The biaxial strain in the (100) plane at which Si2GeO6 (C2) reaches a given density

Target: a density of 3.13 g/cm³ for Si2GeO6 (C2), within 0.01 g/cm³. Variable: biaxial strain in the (100) plane. Method: PET-OMAD-S in UPET. Only the following settings are available: -0.8, 0, +0.8 and +1.6 %.

The first run is at 0 %. It gives 3.17 g/cm³. Because stretching a crystal usually lowers its density and the current value is too high, the next setting to try is +1.6 %. This yields 3.09 g/cm³. By a linear estimate the target lies near +0.80 %. The nearest setting available is +0.8 %. Result: 3.13 g/cm³. The result is close enough to the target 3.13 g/cm³. No further run is needed.